Which of 10 crystals of space group Pnnm reaches a minimum optical phonon frequency of 134 cm⁻¹ within 4 cm⁻¹? We answer this by calculating each candidate in turn with r2SCAN in the unnamed plane-wave code. Each candidate already has a calculated volume per atom, shown in the table.

```
candidate	volume per atom (Å³)
InSe	27.70
AlS	23.18
CaI2	41.76
RuAs2	16.86
FeP2	12.57
GaS	22.84
FeAs2	15.00
AlSe	26.67
FeSb2	19.81
GaSe	26.30
```

Earlier work on crystals of space group Pnnm shows the minimum optical phonon frequency mostly falling as the volume per atom rises, so candidates with a larger volume per atom are expected to have a lower minimum optical phonon frequency.

FeP2 comes first and gives 223 cm⁻¹. The result exceeds the target. We therefore pick GaSe, whose volume per atom is larger at 26.30 Å³, and obtain 53 cm⁻¹. A linear estimate from the last two results suggests a volume per atom of about 19.76 Å³. Among those left, FeSb2 is nearest, at 19.81 Å³. Its result is 94 cm⁻¹. From a linear estimate, the target lies at a volume per atom of about 13.48 Å³. Among the candidates left, FeAs2 is closest with 15.00 Å³, giving 135 cm⁻¹. This crystal is the one the search looks for, so it ends here.